Calculations with PBEsol+D3(BJ) in GPAW are used to find the pressure that brings the change in volume per atom of Cu3Au (Cu3Au type) to -2.591 %, within 0.300 %. Calculations can be done at 5, 10, 15 and 20 GPa and at no other setting.

Starting at 15 GPa, the result is -6.308 %.

The result falls short of the target, and a single run gives no direction. A second run at 10 GPa yields -4.471 %.

A straight line through the two latest results crosses the target near 4.9 GPa. The closest available setting is 5 GPa, and it yields -2.392 %.

This is within the tolerance, and the search ends.